Selecting among crystals that contain oxygen by their maximum zone-centre phonon frequency without LO shift

Our target is a maximum zone-centre phonon frequency without LO shift of 932 cm⁻¹, within 20 cm⁻¹, among 12 crystals that contain oxygen. Candidates are calculated one at a time with PBE+D3(BJ) in VASP 6.6.1. For guidance we list the known mean atomic mass of each candidate:

\begin{tabular}{lrr}
\hline
candidate & structure & mean atomic mass (u) \\
\hline
ZnSnO2 & P3m1 & 54.0 \\
NaHO & P2\_1/m & 13.3 \\
MgCuO2 & P4/mmm & 30.0 \\
SiO2 & rutile & 20.0 \\
CeZrS2O2 & R3m & 54.6 \\
ZnSnO2 & P2\_1/m & 54.0 \\
PtSO & R3m & 81.0 \\
SiCO4 & Cmmm & 17.3 \\
CdSnO2 & I4mm & 65.8 \\
LuIO & P4/nmm & 106.0 \\
MgO & P4/nmm & 20.2 \\
ScGaO3 & P3m1 & 32.5 \\
\hline
\end{tabular}

For crystals that contain oxygen, earlier results indicate that the maximum zone-centre phonon frequency without LO shift is mostly lower where the mean atomic mass is higher. We rely on this when choosing candidates.

For MgCuO2, the first candidate, we obtain 717 cm⁻¹. Being below the target, this calls for a candidate with a lower mean atomic mass. SiO2, at 20.0 u, gives 927 cm⁻¹. This is within the tolerance of the target value, so this crystal is the one we were looking for, found after two runs.